The uniaxial stress of Zn4TeSe2S (Pmm2) should come to -0.7 GPa, within 0.1 GPa. I search over the strain along [100] under uniaxial stress, with vdW-DF-cx in SIESTA. Only -2, -1, +1 and +2 % can be computed, so I stay with those.

The first run, at -2 %, gives -1.4 GPa. Current result: too low. Because more stretching needs more tensile stress, the next setting is -1 %. It gives -0.7 GPa. This is close enough to -0.7 GPa. The search ends after two runs.